# The minimum direct gap of crystals of three elements: picking a crystal that meets a target

Our goal is a crystal with a minimum direct gap of 5.3 eV, allowing 0.2 eV either way. There are 13 crystals of three elements to choose from, and each calculation, done with HSE06 in VASP 6.6.1, covers one of them. A relaxation with r2SCAN provided the crystal structures for these calculations.

The table below gives the mean atomic mass of each candidate, which is known beforehand.

| candidate | mean atomic mass (u) |
|---|---|
| W3MoO12 (I4mm) | 52.47 |
| Mg3ZnSe4 (P-43m) | 56.77 |
| Na3InF6 (Fm-3m) | 29.78 |
| LiInSe2 (R-3m) | 69.93 |
| LuAlO3 (R-3c) | 49.99 |
| GaInN2 (Pna2_1) | 53.14 |
| In6P5N (P31m) | 71.48 |
| K5Cd2As3 (I4/mmm) | 64.51 |
| YTaO4 (P2_1/c) | 55.64 |
| BaCuF3 (cubic perovskite) | 51.57 |
| Sn2PN3 (P2_1) | 51.74 |
| CsMgSb (P4/nmm) | 92.99 |
| Pb2SeS (P4/nmm) | 131.36 |

This trend holds for crystals of three elements in earlier results: a higher mean atomic mass mostly comes with a smaller minimum direct gap. It helps us decide which candidate to try. We start with GaInN2, which gives 1.8 eV. This is too low, so a crystal with a lower mean atomic mass is chosen next: Na3InF6, with a mean atomic mass of 29.78 u. It gives 7.0 eV. Since the result exceeds the target, the next candidate has a higher mean atomic mass. This is Sn2PN3 (51.74 u), which gives 1.1 eV. Since the result is too low, LuAlO3 comes next. Its mean atomic mass of 49.99 u is lower. The calculation gives 5.2 eV. That matches the target of 5.3 eV, so the search ends with this crystal.